**Finding the biaxial strain in the (100) plane that gives Mg5Zn2O7 (C2/m) a target band gap**

For Mg5Zn2O7 (C2/m), the band gap should come to 2.522 eV, within 0.020 eV. Calculations with PBEsol in SIESTA determine the biaxial strain in the (100) plane needed. Before these calculations, the crystal structures had been relaxed with PBE. Calculations are available only at the following settings: -1.5, 0, +1.5 and +3 %.

A first calculation at 0 % yields 2.751 eV. The value is above the target, but the direction is not yet known, so we try -1.5 %. This gives 2.835 eV.

A straight line through the last two runs reaches the target at about +4.1 %. The nearest available setting is +3 %, which gives 2.508 eV. With this value inside the tolerance, no further runs are needed.

The table below lists every run described above, in the order in which it was made.

```
strain (%)  band gap (eV)
0                   2.751
-1.5                2.835
3                   2.508
```